At which biaxial strain in the (110) plane does the density of MgO (rock salt) come to 3.569 g/cm³, within 0.007 g/cm³? The question was answered with PBEsol calculations carried out in GPAW. Runs are available at -0.8, 0, +0.8 and +1.6 % and at no other settings, which means the setting in question can only be one of these.

Starting at +1.6 %, the calculation gives 3.477 g/cm³.
It is known that stretching a crystal usually lowers its density. With the current value too low, this pointed the search toward 0 %, and the run there gave 3.567 g/cm³.
This satisfies the tolerance, and the search is complete.